Among 9 crystals that contain zinc, the search looks for a minimum direct gap of 0.81 eV, within 0.10 eV. Each candidate is calculated in turn with PW91 in FLEUR MaX-R8.1. All crystal structures had first been relaxed with PBEsol. The table gives the known mean atomic mass for every candidate.

```
candidate         mean atomic mass (u)
Mg2ZnCdSe4 (Pm)                     68
ZnO (rock salt)                     41
ZnGeP2 (I-42d)                      50
Mg5ZnO6 (C2/m)                      24
Mg3ZnO4 (Pm-3m)                     25
ZnCdSe2 (R3m)                       84
MgZnPbS3 (P3m1)                     66
Mg3ZnSeS3 (Pmm2)                    39
MgZnCd2O4 (P3m1)                    47
```

Earlier results for crystals that contain zinc show that those with a higher mean atomic mass mostly have a smaller minimum direct gap. This guides the choice here.

1. The first candidate is MgZnCd2O4. Its minimum direct gap comes out at 0.20 eV.
2. That is too low, so a crystal with a lower mean atomic mass is next: Mg3ZnSeS3, at 39 u. It gives 2.65 eV.
3. The last two results, on a straight line, call for a mean atomic mass near 45 u. ZnO comes closest with 41 u and gives 2.33 eV.

After three runs, the search stops without a result. The results so far and the rule behind the search put the mean atomic mass of the wanted crystal between 41 u and 47 u. No untried candidate lies in that range. The closest result was MgZnCd2O4, with 0.20 eV.